# Finding the biaxial strain in the (001) plane that gives YAlGa2N4 (Pm) the wanted mean nearest-neighbour distance

Target for YAlGa2N4 (Pm): a mean nearest-neighbour distance of 1.9479 Å, within 0.0010 Å. I change the biaxial strain in the (001) plane and calculate each setting with PET-OMAD-S in UPET. I can only run the calculations at -1.6, -0.8, 0, +0.8 and +1.6 %.

I started at 0 % and got 1.9417 Å. So far the result is too low. I know that stretching a crystal usually moves its atoms apart, so the next setting to try was +1.6 %. It gave 1.9534 Å. A straight line through the last two runs reaches the target at about +0.85 %. The nearest setting available is +0.8 %, which gives 1.9475 Å. That matches 1.9479 Å within tolerance. Done.